Goal: an effective hole mass of 0.22 mₑ, within 0.05 mₑ, among 8 crystals that contain arsenic. Method: PBE+D3(BJ) in VASP 6.6.1, applied to one candidate after another. Previous calculations already give one property for each candidate. That property is the band gap. The table shows it.

| candidate | band gap (eV) |
|---|---|
| LiAsNF (R3m) | 1.459 |
| LiAsBr4 (C2/m) | 1.934 |
| Al2AsPO8 (P222) | 3.491 |
| SbAsS2I2 (P2_1/m) | 0.932 |
| AlIn4SbAs2P2 (C2) | 0.378 |
| HfTiAs2Br2 (Pm) | 0.936 |
| MoAsBr (R3m) | 0.420 |
| Sb2AsI2Cl (Pmc2_1) | 0.394 |

We know something from earlier results. In crystals that contain arsenic, the effective hole mass is mostly larger when the band gap is larger. The search uses this.

The first candidate is HfTiAs2Br2. Its effective hole mass comes out as 1.43 mₑ. Above the target, so we move to a smaller band gap. AlIn4SbAs2P2 (0.378 eV) yields 0.08 mₑ. Drawing a straight line through the last two results gives about 0.436 eV for the band gap. Of those left, MoAsBr (0.420 eV) is nearest: 1.15 mₑ. Too high. The next choice is Sb2AsI2Cl, whose band gap is smaller, at 0.394 eV. Its result is 0.77 mₑ. The search ends here without a match. From the results so far and the rule that guided the search, the wanted crystal should have a band gap between 0.378 eV and 0.394 eV. None of the untried candidates has a band gap in that range. The closest result was that of AlIn4SbAs2P2, at 0.08 mₑ.